# Strain along [0001] under uniaxial stress as a handle on the density of Ti7Nb2 (P-6m2)

Using PET-OMat-S in UPET, we vary the strain along [0001] under uniaxial stress for Ti7Nb2 (P-6m2) until its density comes to 5.443 g/cm³, within 0.005 g/cm³. Keep in mind that runs can be done only at -1.6, -0.8, 0, +0.8 and +1.6 %.

Starting at 0 %, we get 5.496 g/cm³.
So far the result is too high, and stretching a crystal usually lowers its density. That points to +0.8 % as the next setting. It gives 5.468 g/cm³.
A linear estimate from the last two runs puts the target near +1.51 %. We run at +1.6 %, the closest setting available, and get 5.441 g/cm³.
The result lies within the tolerance, and the search is done after three runs.

The runs described above are listed here in the sequence in which they were done.

```
strain (%)  density (g/cm³)
0                     5.496
0.8                   5.468
1.6                   5.441
```